## A wanted electron affinity among films with (010) faces that contain phosphorus

Target: an electron affinity of 3.755 eV, tolerance 0.030 eV, among 13 films with (010) faces that contain phosphorus. The calculations use HSE06@PBE in GPAW and treat one candidate at a time. The crystal structures come from an earlier relaxation with PBEsol.

Earlier calculations supply the band gaps listed here for all candidates.

```
candidate           crystal structure    film  band gap (eV)
MgSiP2(010)                    Pna2_1   4.0 Å           2.41
Al2InAsP2(010)                   Imm2  12.0 Å           1.42
Al3Ga2As3P2(010)                   Cm   5.9 Å           0.99
Ga4InAs2P3(010)                    Cm   7.9 Å           1.80
Al2GaInP4(010)                     Cm   3.9 Å           2.75
Ga2InAsP2(010)                   Imm2  18.0 Å           1.20
Ga2AsP(010)                        Cm  17.6 Å           1.81
GaInAsP(010)                       Cm  10.2 Å           1.50
Al2GaAsP2(010)                   Imm2  11.7 Å           1.69
GaIn2P3(010)                     Imm2  12.1 Å           1.87
AlGa2In3As3P3(010)                 Cm  12.2 Å           1.62
Ga4Sb2AsP(010)                     Cm  10.3 Å           1.19
AlGa4As4P(010)                     Cm   4.0 Å           2.38
```

The choice follows a trend seen in earlier results for films with (010) faces that contain phosphorus. Those with a larger band gap mostly have a smaller electron affinity.

The candidate Ga2InAsP2(010) goes first and gives 4.186 eV.

That is too high, so the next candidate has a larger band gap: Ga4InAs2P3(010), at 1.80 eV. It gives 3.757 eV.

The result for Ga4InAs2P3(010) comes out at 3.757 eV, close enough to 3.755 eV, and ends the search.